The biaxial strain in the (0001) plane that gives AlTlSeS (R3m) a chosen mean nearest-neighbour distance

At which biaxial strain in the (0001) plane does AlTlSeS (R3m) have a mean nearest-neighbour distance of 2.705 Å, to within 0.001 Å? We address this with r2SCAN calculations in VASP. Only the settings 0, +0.75, +1.5 and +2.25 % were available for the runs.

At 0 %, the calculation yields 2.689 Å. The result so far is too low. It is known that stretching a crystal usually moves its atoms apart. The next run therefore uses +1.5 %. It gives 2.704 Å. This is close enough to the target value of 2.705 Å. The search therefore ends.